**Searching crystals of space group P4/mmm for one with the wanted minimum direct gap**

Here is how I searched 12 crystals of space group P4/mmm for a minimum direct gap of 2.93 eV, to within 0.20 eV. Each candidate was calculated separately with LDA in GPAW 26.7.0. Before these calculations I had relaxed the crystal structures with PBEsol.

These are the candidates, each with its known mean atomic mass:

| candidate | mean atomic mass (u) |
|---|---|
| RbMg2TlF6 | 45.24 |
| CsKPb2I6 | 134.78 |
| Sr2HfTiO6 | 49.76 |
| KLaSn2O6 | 51.14 |
| KLaTi2O6 | 36.97 |
| RbLiMgF4 | 27.53 |
| BaHf2SnO6 | 70.90 |
| RbNaMg2F6 | 27.11 |
| BaSr2Ti3O9 | 40.01 |
| LuBi2ClO4 | 86.55 |
| Ba2ZrHfO6 | 64.04 |
| Ba2TaAlO6 | 57.86 |

Earlier results for crystals of space group P4/mmm show that those with a higher mean atomic mass mostly have a smaller minimum direct gap, so I used that to guide my choice. First up was CsKPb2I6, at 1.12 eV. That was too low. I tried LuBi2ClO4 next, with a mean atomic mass of 86.55 u, which is lower, and found 1.44 eV. Too low. Next I took Ba2ZrHfO6, whose mean atomic mass is lower (64.04 u), and got 3.40 eV. Joining the last two results with a straight line, I expected the target at a mean atomic mass of roughly 69.44 u. So I took BaHf2SnO6 (70.90 u) and got 3.16 eV. The search has come up empty. From what I have computed so far, and from the rule that steered the search, the mean atomic mass of the crystal we are after ought to lie between 70.90 u and 86.55 u. None of the untried candidates has a value there. For BaHf2SnO6 I found 3.16 eV, which is the closest result.